## Which of the crystals of space group P3m1 has the wanted Young's modulus

The target is a Young's modulus of 253.7 GPa, within 9.0 GPa. There are 11 crystals of space group P3m1 to choose from. Candidates are calculated one by one, using SevenNet-0+D3(BJ) in SevenNet. Earlier calculations give the mean nearest-neighbour distance of each candidate. The table lists them.

```
candidate	mean nearest-neighbour distance (Å)
YScAlN3	2.2103
GaAlN2	1.9104
HfPtSnSe6	2.6391
HfSeS	2.5800
YScGaN3	2.2439
ScAlInN3	2.1726
MgZnCd2Se4	2.5468
YScInN3	2.3058
Mg2Cd2TeSe3	2.6120
LaNdO3	2.4029
W4Te3Se5	2.6029
```

Earlier results for crystals of space group P3m1 show a trend. Those with a larger mean nearest-neighbour distance mostly have a lower Young's modulus. This guides the choice.

First comes YScGaN3. Its result is 198.2 GPa. The result is below the target. A crystal with a smaller mean nearest-neighbour distance is needed. ScAlInN3 has a mean nearest-neighbour distance of 2.1726 Å, and it gives 222.6 GPa. This lies below the target. A smaller mean nearest-neighbour distance should help. GaAlN2 is taken next, with a mean nearest-neighbour distance of 1.9104 Å. The result is 256.4 GPa. That is close enough to 253.7 GPa. So this crystal is the answer. It took three runs.